Matching a wanted density within crystals that contain nitrogen

The task is to find, among 11 crystals that contain nitrogen, a crystal whose density is 9.22 g/cm³ within 0.20 g/cm³. Calculations with rev-vdW-DF2 in VASP 6.6.1 treat one candidate after another.

Each candidate's mean atomic mass is already available, as listed here.

| candidate | structure | mean atomic mass (u) |
|---|---|---|
| B3Sb2N5 | Fmm2 | 34.60 |
| TiNbCr2N2 | P4mm | 45.46 |
| HfTiNbN3 | I4mm | 60.21 |
| MoBiN3 | P4mm | 69.39 |
| NbN | rock salt | 53.46 |
| GaB3P2N2 | R3m | 24.01 |
| ReNCl4 | I4 | 57.00 |
| Ga3B3Sb2N4 | P-6m2 | 45.10 |
| B2SbN3 | P3m1 | 30.90 |
| B6PN5 | R32 | 13.82 |
| AlPN2 | Pmma | 21.49 |

The choice of candidate follows a pattern seen earlier for crystals that contain nitrogen. Where the mean atomic mass is higher, the density is mostly higher as well.

1. First comes Ga3B3Sb2N4, whose density is 4.32 g/cm³.
2. Since the value falls short of the target, HfTiNbN3 follows, with a higher mean atomic mass of 60.21 u. It yields 9.35 g/cm³.

This crystal is therefore the one sought, and the search ends after two runs.